Search of crystals that contain potassium by minimum direct gap

Task: among 11 crystals that contain potassium, find one with a minimum direct gap of 2.6 eV, within 0.3 eV. Each candidate is calculated in turn with HSE06 in VASP 6.6.1. Relaxation of the structures was done earlier, with PBEsol.

The table below gives the known mean atomic mass of each candidate.

```
candidate      structure  mean atomic mass (u)
KNaHgTe2           P-4m2                 103.6
K3LiGe4             Pnma                  51.8
K2Se        antifluorite                  52.4
K3As               Fm-3m                  48.1
K2AuBiI6           Fm-3m                 124.6
K2Al2Sb2O7         P-3m1                  37.5
K2TaPO6            Fm-3m                  38.6
K2Pt        antifluorite                  91.1
KF             rock salt                  29.0
KLaF4              P-6m2                  42.3
K2LiVS4             Fddd                  33.0
```

Among crystals that contain potassium, earlier results link mean atomic mass and minimum direct gap. A higher mean atomic mass mostly means a smaller minimum direct gap. We pick candidates on that basis.

1. The first candidate is K3As. Its minimum direct gap comes out as 1.4 eV.
2. Below the target. The next candidate, K2LiVS4, has a lower mean atomic mass of 33.0 u. It gives 2.6 eV.

So this is the crystal we wanted. It meets 2.6 eV.